### A screen of crystals of two elements by Debye temperature

The question here is which of 12 crystals of two elements reaches a Debye temperature of 643 K, give or take 10 K. We calculated the Debye temperature one candidate at a time, using PET-OMat-S in UPET.

To guide the search, the table shows the known mean atomic mass of each candidate.

```json
[
  {"candidate": "WMo3 (P4/mmm)", "mean atomic mass (u)": 117.9},
  {"candidate": "Nb4Sn3 (I4/mmm)", "mean atomic mass (u)": 104.0},
  {"candidate": "CaO (rock salt)", "mean atomic mass (u)": 28.0},
  {"candidate": "MnFe3 (P2/m)", "mean atomic mass (u)": 55.6},
  {"candidate": "FeAg3 (Pmm2)", "mean atomic mass (u)": 94.9},
  {"candidate": "Ni3Au (Pmmm)", "mean atomic mass (u)": 93.3},
  {"candidate": "Y3Pt4 (R-3)", "mean atomic mass (u)": 149.6},
  {"candidate": "Nb5W3 (Cmm2)", "mean atomic mass (u)": 127.0},
  {"candidate": "IrP3 (Im-3)", "mean atomic mass (u)": 71.3},
  {"candidate": "TiAl2 (fluorite)", "mean atomic mass (u)": 33.9},
  {"candidate": "Cu8Ru (I4/mmm)", "mean atomic mass (u)": 67.7},
  {"candidate": "Co4W (I4/m)", "mean atomic mass (u)": 83.9}
]
```

For crystals of two elements, a higher mean atomic mass usually goes along with a lower Debye temperature, based on earlier results. This helped us choose the next candidate.

1. We started with Y3Pt4, which gives 188 K.
2. Since this is too low, the next candidate should have a lower mean atomic mass. We chose CaO (28.0 u) and got 638 K.

That is close enough, so this is the one.